**Band gap of Ga2O3 (corundum) versus biaxial strain in the plane normal to [001]: search for a target value**

The band gap of Ga2O3 (corundum) should reach 3.33 eV, within 0.02 eV. The biaxial strain in the plane normal to [001] needed for this is found by LDA calculations in the unnamed plane-wave code. Results can be obtained for -3, -2.25, -1.5 and 0 %, but not for intermediate or other settings.

The run at 0 % comes first and gives 3.04 eV.

With the value of the first run too low at the extreme setting, the search can proceed in one direction only. It continues with −2.25 %, giving 3.34 eV.

This satisfies the target within tolerance, and the search ends.

Exactly 3.33 eV corresponds, by interpolation, to about −2.175 %.